The workflow calculates the minimum direct gap of 8 crystals that contain silicon, one at a time. It stops when a result lies within 0.1 eV of 3.2 eV. The calculations use LDA in GPAW.

The table below gives the known mean nearest-neighbour distance of each candidate. The values are taken from earlier calculations.

| candidate | mean nearest-neighbour distance (Å) |
|---|---|
| CuSiSbS (R3m) | 2.27 |
| Lu2Si2O7 (C2/m) | 1.73 |
| OsSi (P2_13) | 2.36 |
| Si3GeC4 (P3m1) | 1.89 |
| Os4Si3Ge (R3) | 2.38 |
| Si3Ge5 (P3m1) | 2.39 |
| SiGe3O8 (Immm) | 1.82 |
| TiSi4C5 (R3m) | 1.89 |

Among crystals that contain silicon, a larger mean nearest-neighbour distance mostly goes with a smaller minimum direct gap. The search uses this to choose the next candidate. The search starts with OsSi. The result is 0.6 eV. Since the value is too low, the next crystal needs a smaller mean nearest-neighbour distance. Si3GeC4 has a mean nearest-neighbour distance of 1.89 Å. Its calculated value is 3.3 eV. This crystal meets the tolerance. The search among candidates is complete.